Task: find the pressure at which the lattice parameter c of MgZnO2 (P-6m2) reaches 4.2528 Å within 0.0020 Å, using PBEsol calculations in VASP. Runs are possible only at 0, 1.5, 3 and 4.5 GPa.

A first run at 0 GPa yields 4.2812 Å. Pressure usually shortens the lattice parameters. With the value too high, the search moves to 3 GPa, which gives 4.2516 Å. The result is close enough to 4.2528 Å, so the search is complete after two runs.